### Finding the pressure that gives TaSbO5 (I4mm) a target mean nearest-neighbour distance

At which pressure does the mean nearest-neighbour distance of TaSbO5 (I4mm) reach 1.883 Å, within 0.003 Å? Calculations with PBE in CP2K answer this. Calculations are available only at the following settings: 0, 5, 10 and 20 GPa.

A first calculation at 0 GPa yields 1.905 Å.

The value so far is too high. Since pressure usually brings the atoms closer together, the next run moves to 5 GPa, which gives 1.885 Å.

That falls within the tolerance, which ends the search. It took two runs in total.